Finding the pressure that gives MnAlFe2 (Heusler) a chosen lattice parameter a

The aim here is a lattice parameter a of 3.9492 Å for MnAlFe2 (Heusler), to within 0.0030 Å, by adjusting the pressure. Each trial is a calculation with PET-OMat-S in UPET. It helps to keep in mind that the calculations cover just 0, 3, 6 and 12 GPa, and nothing beyond these settings.

A first calculation at 0 GPa yields 4.0182 Å. The value so far is too high. Since pressure usually shortens the lattice parameters, the next setting to try is 6 GPa, on the side this points to. It gives 3.9869 Å. A straight line through the last two runs reaches the target at about 13.2 GPa. The nearest available setting is 12 GPa, which gives 3.9498 Å. The value now falls within the accepted range around the target, so the search is complete after three runs.